### Finding a wanted transverse speed of sound among crystals that contain indium

Among 9 crystals that contain indium, we look for a transverse speed of sound of 3.137 km/s, with a tolerance of 0.060 km/s. The transverse speed of sound is calculated with PET-MAD-S 1.6 in UPET 0.3.1, one crystal after another. We already know the mean atomic mass of all candidates. It is listed here.

```
candidate      structure  mean atomic mass (u)
Y2ScInN4              Cm                    49
Al5InSb5As            Pm                    78
InCuSeS             Pmm2                    72
Ga2In3N5            C2/m                    55
NaIn3         Cu3Au type                    92
InSb         zinc blende                   118
InCuSeS               Pm                    72
AlIn2Sb2P          I-4m2                    89
GaIn4BAs3P3           Cm                    71
```

Earlier work on crystals that contain indium shows that their transverse speeds of sound mostly fall as their mean atomic masses grow, so the mean atomic mass of a candidate is a fair guide to its transverse speed of sound.

We start with Y2ScInN4, which gives 4.069 km/s. Since the value is too high, we move to Al5InSb5As, which has a higher mean atomic mass (78 u). The result is 2.441 km/s. From the last two results, a linear estimate suggests a mean atomic mass of about 66 u. We take GaIn4BAs3P3, the nearest remaining crystal at 71 u, and get 2.683 km/s. A straight line through the last two results puts the target at a mean atomic mass of about 58 u. Of the crystals left, Ga2In3N5 comes nearest, at 55 u, and gives 3.503 km/s. The search ends here without a match. Going by the results so far and the rule that guided the search, the crystal we want should have a mean atomic mass between 55 u and 71 u, but none of the candidates we have not yet tried falls in that range. The closest result was that of Ga2In3N5, at 3.503 km/s.